Screening crystals that contain calcium for a target volume per atom

Among 9 crystals that contain calcium, we look for a volume per atom of 11.7 Å³, allowing 0.2 Å³. Candidates are calculated one after another with SevenNet-l3i5 in SevenNet 0.13.0. For all candidates, the mean atomic mass is known in advance:

<table>
<tr><th>candidate</th><th>mean atomic mass (u)</th></tr>
<tr><td>Ca3Hg2 (P4/mbm)</td><td>104.3</td></tr>
<tr><td>CaTi2O5 (Cmcm)</td><td>27.0</td></tr>
<tr><td>CaFeH3 (cubic perovskite)</td><td>19.8</td></tr>
<tr><td>CaTi2PbO6 (Pmm2)</td><td>43.9</td></tr>
<tr><td>CaRuO3 (I4/mcm)</td><td>37.8</td></tr>
<tr><td>CaZnCd2O4 (P3m1)</td><td>49.3</td></tr>
<tr><td>Ca2TiRuO6 (I4/m)</td><td>32.5</td></tr>
<tr><td>BaCaZrHfO6 (Pmmm)</td><td>54.3</td></tr>
<tr><td>Ca2In2O5 (Pmm2)</td><td>43.3</td></tr>
</table>

In earlier results for crystals that contain calcium, candidates with a higher mean atomic mass were mostly those with a larger volume per atom. This informs which one we try next.

CaFeH3 comes first, and its volume per atom is 8.7 Å³. Since the value falls short, we try Ca2TiRuO6, whose mean atomic mass is higher at 32.5 u. It gives 11.6 Å³. Ca2TiRuO6 meets the target with 11.6 Å³, after two runs.